Tuning the static permittivity of ScInN2 (R-3m) by strain along [0001] under uniaxial stress

Goal: a static permittivity of 42.0 (within 0.1) for ScInN2 (R-3m), reached by changing the strain along [0001] under uniaxial stress. Calculations were done with PBEsol in the unnamed plane-wave code. Only the settings -2.25, -1.5, -0.75 and 0 % were available for the runs.

A first run was made at 0 % and gave 42.9.
After the first run at the end of the range gave too high a value, the only settings left were on one side of it. We ran -1.5 % next. The result was 41.3.
Following a straight line through the last two points, the target should be reached near -0.84 %. We used -0.75 %, the nearest available setting, and obtained 42.0.
This was close enough to 42.0, which ended the search after three runs.